**Which of the films with (010) faces that contain arsenic comes closest to the wanted electron affinity**

The question here is which of 12 films with (010) faces that contain arsenic has an electron affinity of 3.86 eV, within 0.05 eV, where the electron affinity is calculated with PBEsol in GPAW 26.7.0 one candidate at a time. Before these calculations, all structures were relaxed with r2SCAN. Below is the band gap of every candidate as obtained in earlier calculations.

```
candidate         crystal structure    film  band gap (eV)
Ga2In2SbAs3(010)                 Cm  10.6 Å           0.65
Al2GaAsP2(010)                 Imm2   7.8 Å           1.19
Al2InBi2As(010)                  Cm   8.9 Å           0.75
AlIn2As3(010)                  Imm2  18.9 Å           0.71
Al2GaSb2As(010)                Imm2  12.7 Å           0.50
AlIn2Sb2As(010)                Imm2  19.8 Å           0.28
AlGa3As3P(010)                   Cm   4.0 Å           1.80
GaIn2SbAs2(010)                  Cm   4.3 Å           1.38
Al2Ga2AsP3(010)                  Cm   5.9 Å           0.42
Ga4Sb3As(010)                    Cm   8.5 Å           0.74
Ga6As5P(010)                     Cm   6.0 Å           0.32
Ga3In2As5(010)                   Cm   8.2 Å           1.08
```

For films with (010) faces that contain arsenic, earlier results suggest that the band gap and the electron affinity mostly move in opposite directions, so those with a larger band gap tend to have a smaller electron affinity. This guides the choice.

1. For Al2GaSb2As(010), the first candidate, the calculation yields 4.16 eV.
2. That is too high, so a crystal with a larger band gap is next: Al2InBi2As(010), whose band gap is 0.75 eV. It gives 3.65 eV.
3. The linear estimate from the last two results is a band gap of about 0.65 eV, so we take Ga2In2SbAs3(010), whose band gap of 0.65 eV is nearest among those left. It gives 4.06 eV.
4. A straight line through the last two results puts the target at a band gap of about 0.70 eV. Of the remaining candidates, AlIn2As3(010) comes nearest with 0.71 eV, and it gives 4.15 eV.
5. With AlIn2As3(010) the value moved the wrong way, so factors other than the band gap must play a part. The search goes on. Because the result is too high, we choose Ga4Sb3As(010) next, whose band gap of 0.74 eV is larger. Its value is 3.83 eV.

That matches the target of 3.86 eV closely enough, and this crystal is the one the search was after.